This search looked among 14 crystals of space group P2 for one with a formation energy of -1.84 eV/atom, within 0.10 eV/atom, calculating one candidate after another with PBE in CP2K.

Each candidate's volume per atom, known from previous calculations, is shown in the table below.

```
candidate	volume per atom (Å³)
ZrSn3O8	12.7
CdHgTeS	28.6
SiSn3O8	11.3
Zr3WSi5Ge3	16.5
Zr3HfO8	12.6
HfTiSi2Ge2	16.3
TiSiO4	16.2
SiGeSnSe6	37.5
ZrSiGeO6	18.7
HfSiGeS6	32.4
Ta2SiGe2PbC2	19.4
Ti2Al5Ni	15.5
ZrTiMoSi6	14.8
ZrVMoSi6	14.3
```

The choice was guided by earlier results for crystals of space group P2, in which a larger volume per atom mostly went with a higher formation energy.

The first candidate was Zr3HfO8, with a formation energy of -3.45 eV/atom.

Too low, so the search moved to a larger volume per atom, choosing Ta2SiGe2PbC2 at 19.4 Å³. It gave 0.42 eV/atom.

Drawing a straight line through the last two results gave a volume per atom of about 15.4 Å³. Ti2Al5Ni, at 15.5 Å³, was closest among those left and gave -0.24 eV/atom.

Too high, so the search moved to a smaller volume per atom, choosing ZrSn3O8 at 12.7 Å³. It gave -1.91 eV/atom.

This one fell within the tolerance and was taken as the result of the search for -1.84 eV/atom.